The question for ZrTiSe4 (P-4m2) is this: at which pressure does its volume per atom come to 21.551 Å³, within 0.020 Å³? Calculations with PBE+D3(BJ) in the unnamed code will tell us. The only settings at which we can run the calculation are 0, 0.5, 1 and 2 GPa.

At 0 GPa, the first calculation gives a value of 22.050 Å³. So far the result is too high. Physics tells us that pressure lowers the volume per atom, and following that hint we move to 1 GPa, where the value comes out at 21.795 Å³. A straight line through the last two runs reaches the target at about 1.96 GPa. The nearest available setting is 2 GPa, which gives 21.555 Å³. This meets the target of 21.551 Å³ within the tolerance, which brings the search to an end.